## Finding a crystal with a chosen maximum zone-centre phonon frequency without LO shift among crystals that contain cadmium

This search covers 10 crystals that contain cadmium. The goal is a maximum zone-centre phonon frequency without LO shift of 175 cm⁻¹, within 30 cm⁻¹. Candidates are calculated one at a time with PBEsol in the unnamed plane-wave code. Each candidate comes with a known mean atomic mass. Here are the values.

```
candidate          mean atomic mass (u)
Cd5TeSeS3 (R3m)                   86.48
CdCu3SiSnO8 (R3m)                 41.27
CdPbSe2 (P4/mmm)                 119.39
CdHgSeS (Pmm2)                   106.01
Cd2BiCl (R3m)                    117.31
Cd2SiO4 (I4/mmm)                  45.27
ZnCd2Hg2S5 (Cm)                   85.17
Zn2CdTe3 (I-4m2)                 104.33
CdGeCO (P3m1)                     53.26
Cd6SeS5 (P-4m2)                   76.14
```

Among crystals that contain cadmium, a higher mean atomic mass mostly goes with a lower maximum zone-centre phonon frequency without LO shift. This is known from earlier results. It guides the choice of candidates.

We begin with Cd6SeS5, which gives 285 cm⁻¹. The result is above the target. The next candidate should have a higher mean atomic mass. We take Cd5TeSeS3, whose mean atomic mass is 86.48 u. It gives 286 cm⁻¹. Cd5TeSeS3 did not behave as the rule of thumb predicts. Its result moved away from the target. The mean atomic mass is only a rough guide. We go on. We are above the target. Next is CdHgSeS, with a higher mean atomic mass of 106.01 u. Its result is 251 cm⁻¹. This is too high. So we pick a crystal with a higher mean atomic mass: Cd2BiCl, with 117.31 u. It gives 153 cm⁻¹. The value agrees with 175 cm⁻¹ within the tolerance. So this crystal is the one we wanted.